A search for a given maximum zone-centre phonon frequency without LO shift among crystals of space group Pm-3m

We search 12 crystals of space group Pm-3m for a maximum zone-centre phonon frequency without LO shift of 159.13 cm⁻¹, within 20.00 cm⁻¹, using PBEsol calculations in VASP, one candidate after another. The table below lists the mean nearest-neighbour distance of every candidate, taken from earlier calculations.

| candidate | mean nearest-neighbour distance (Å) |
|---|---|
| Sr3SbN | 2.784 |
| Sr3PCl3 | 2.979 |
| CdCu3O4 | 2.175 |
| SrB6 | 1.890 |
| Ba3PbO | 2.952 |
| Y4O | 2.640 |
| Ti3InGe | 2.525 |
| La4O | 2.762 |
| Sc4O | 2.431 |
| La3AlN | 2.721 |
| ScRh3C | 2.191 |
| GaCo3N | 2.001 |

In earlier results for crystals of space group Pm-3m, crystals with a larger mean nearest-neighbour distance mostly show a lower maximum zone-centre phonon frequency without LO shift. That is the rule used here to select candidates. First, GaCo3N is calculated, giving 622.40 cm⁻¹. With the value above the target, Y4O is chosen for its larger mean nearest-neighbour distance of 2.640 Å. It yields 275.63 cm⁻¹. Taking a straight line through the last two points, the target falls at a mean nearest-neighbour distance of about 2.855 Å. Nearest among the rest is Sr3SbN at 2.784 Å, giving 238.78 cm⁻¹. The result is too high, so the search moves to a larger mean nearest-neighbour distance. For Ba3PbO, with 2.952 Å, the value is 159.81 cm⁻¹. Since the result lies within the tolerance, the search is over and this crystal is the one sought.